Which biaxial strain in the (001) plane brings the density of InTe (C2/m) to 6.47 g/cm³, within 0.01 g/cm³? PBE+D3(BJ) calculations in VASP 6.6.1 are made at several settings to find out. Runs are available only at -4.5, -3, -1.5 and 0 %.

A first calculation at 0 % yields 6.60 g/cm³. With the extreme setting, the first result was too high. The search therefore continued on the one remaining side with -3 %, which gave 6.55 g/cm³. The last step went the right way but not far enough, so the next run is at -4.5 %. It gives 6.47 g/cm³. The value is close enough to the target, so no further run is needed. The search took three runs.

Below, each run appears in the order in which it was made.

```
strain (%)  density (g/cm³)
0                      6.60
-3                     6.55
-4.5                   6.47
```